**Finding the pressure that gives Ba2SrO3 (P-3m1) the wanted static permittivity**

Which pressure gives Ba2SrO3 (P-3m1) a static permittivity of 35.9, within 0.5? Calculations with PBE in VASP will tell us. Our options for the calculation are 0, 1, 2, 3 and 4 GPa. Any answer has to be one of these.

Our first run is at 0 GPa, and it returns 42.3. Look at where we started: an end of the range, and the value was already too high. Only one direction is left, so we go to 1 GPa, which gives 38.7.

Drawing a straight line through these two points, the target falls at roughly 1.8 GPa. We go to 2 GPa, the closest setting we can use, and get 35.9. That is within the tolerance, so we stop.